The question was at which share of Sc replaced by Ga the band gap of Sc2GeO5 (C2/c) reaches 3.118 eV, within 0.100 eV. We answered it with OFR2 calculations in VASP. The crystal structures had been relaxed with r2SCAN before these calculations. Only the settings 0, 33.3, 41.7, 91.7 and 100 % were available for the runs.

The search began at 0 %. The result was 4.376 eV.

After the first run at the end of the range gave too high a value, the only settings left were on one side of it. We ran 41.7 % next. The result was 3.384 eV.

The change was in the right direction and not large enough, so the next run went further, to 91.7 %, giving 2.815 eV.

We found no setting that hit 3.118 eV within the tolerance. The neighbouring settings 41.7 % and 91.7 % fell on either side of it, and the closer result came from 41.7 %, at 3.384 eV. A straight line through both results crossed the target near 65.1 %.